Finding the share of Ta replaced by Zr that gives Ta2NbN3 (P-6) a chosen distance to the site's neighbours

Our question is at what share of Ta replaced by Zr the distance to the site's neighbours of Ta2NbN3 (P-6) reaches 2.1081 Å, allowing a tolerance of 0.0040 Å. To answer it, we run calculations with PET-OMAD-S in UPET 0.3.1. Only 0, 8.33, 16.67 and 25 % are available as settings for the runs, and any answer must be chosen from among them.

Our first calculation, at 16.67 %, yields 2.1012 Å.

This is too low, but from a single run we cannot yet tell which way to go, so we make a second run at 25 %. It gives 2.1208 Å. Since 16.67 % and 25 % are neighbours and the target 2.1081 Å lies between their results, there is nothing left to try, and neither result is close enough. The best we can offer is 16.67 %, with 2.1012 Å. A straight line through the two results reaches the target at roughly 19.6 %.